Which share of Lu replaced by Ti gives LuH2 (fluorite) a maximum zone-centre vibration frequency of 1313 cm⁻¹, within 8 cm⁻¹? Calculations with PBEsol in VASP settle this. The workflow accepts only 0, 25, 50, 75 and 100 % as settings, so the answer has to come from this list.

The first run, at 0 %, gives 1189 cm⁻¹.

Our first run sits at an extreme setting, and its value comes out too low. Only settings on one side remain, so we try 50 % next, which gives 1290 cm⁻¹.

We keep going the same way and try 100 %, which gives 1355 cm⁻¹.

From the last two runs, a linear estimate gives about 68 %. The nearest setting we can use is 75 %, and it gives 1312 cm⁻¹.

This lies within the tolerance, so the search stops here after four runs.